Question: which of these 8 crystals of space group Amm2 reaches a density of 4.3 g/cm³, within 0.2 g/cm³? We answer it with SevenNet-l3i5 in SevenNet, one candidate per run. The mean atomic mass of each candidate is already known. It is listed below.

```
candidate     mean atomic mass (u)
Zr2HfSiN2                     69.5
Ba2CaZrHf2O9                  60.5
CoWSi                         90.3
TiTaAl2                       70.7
Mg5Al3                        25.3
Ca2TiSnO6                     34.3
KLaTi2O6                      37.0
Ti2NiPd3Ge3                   76.8
```

Among crystals of space group Amm2, the density is mostly higher where the mean atomic mass is higher. This is known from earlier results. We choose candidates with it in mind.

The first candidate is KLaTi2O6. The calculation gives 5.0 g/cm³.

Too high. We move to a lower mean atomic mass and choose Ca2TiSnO6, whose mean atomic mass is 34.3 u. The result is 4.4 g/cm³.

This value is close enough to 4.3 g/cm³. We have found our crystal.